**Choosing the biaxial strain in the (100) plane that gives Si5GeN8 (Pm) a target density**

We want the biaxial strain in the (100) plane that brings the density of Si5GeN8 (Pm) to 3.57 g/cm³, with a tolerance of 0.01 g/cm³. To find it, we run calculations with MACE-MPA-0 in MACE 0.3.16 at several settings. Only the settings -2.25, -1.5, -0.75 and 0 % are open to us, so we work with these.

As a starting point we take -1.5 %, which gives 3.60 g/cm³. The current value is too high, and stretching a crystal usually lowers its density. Both together point to -0.75 % as the next setting. Running it gives 3.57 g/cm³. We are within the tolerance now, and the search stops.